PET-OMat-S+D3(BJ) calculations in UPET are used to find the pressure at which Sr3BiAs (Pm-3m) has a mean nearest-neighbour distance of 3.06 Å, to within 0.01 Å. The available settings are 0, 1.5, 3 and 4.5 GPa, and no runs can be made at other values.

First run at 0 GPa: 3.14 Å.

So far the result is too high. Because pressure usually brings the atoms closer together, the search moves to 1.5 GPa. The result there is 3.10 Å.

From a linear estimate, the target lies at about 3.0 GPa. Running the nearest setting, 3 GPa: 3.06 Å.

This meets the target within the tolerance, and no further runs are needed.